# Films that contain scandium screened for a wanted density of states near the Fermi level

We searched 11 films that contain scandium for one with a density of states near the Fermi level of 0.94 states/eV per atom, within 0.04 states/eV per atom. Each candidate was calculated in turn with PBE in Quantum ESPRESSO.

For each candidate, the mean nearest-neighbour distance is known from earlier calculations, as shown in the following table.

```
candidate        crystal structure                     film  mean nearest-neighbour distance (Å)
Sc2Te2Se(11-20)              P-6m2                    6.5 Å                                2.716
ScSn2S3(001)                     –   8 Å, Sn at the surface                                2.672
Sc3TeSe2(110)                    –  12 Å, Te at the surface                                2.690
ScAlAs2(11-20)                R-3m                    5.7 Å                                2.612
Sc3Se2S(110)                     –   12 Å, S at the surface                                2.618
Sc2Zr3Hf3(0001)                  –  10 Å, Zr at the surface                                3.013
ScAu2(001)                       –  13 Å, Au at the surface                                2.904
LiScBC2(110)                     –   9 Å, Li at the surface                                1.723
Sc2Hf3Ta3(0001)                  –  10 Å, Ta at the surface                                2.884
LaScSi(100)                 I4/mmm                    8.7 Å                                2.890
ScN(001)                 rock salt                   15.8 Å                                2.218
```

Among films that contain scandium, a larger mean nearest-neighbour distance mostly goes with a higher density of states near the Fermi level, according to earlier results. This trend guided the search. For ScSn2S3(001), the first candidate, the density of states near the Fermi level is 0.49 states/eV per atom. To raise the result, we chose ScAu2(001), whose mean nearest-neighbour distance is larger (2.904 Å). This gives 0.66 states/eV per atom. The value is too low. The next candidate, Sc2Zr3Hf3(0001), has a larger mean nearest-neighbour distance of 3.013 Å and gives 1.28 states/eV per atom. The search ends here with no result. The mean nearest-neighbour distance sought lies between 2.904 Å and 3.013 Å, as follows from the computed values and the search rule. None of the uncomputed candidates falls in this window. The closest result remains that of ScAu2(001), at 0.66 states/eV per atom, against a target of 0.94 states/eV per atom.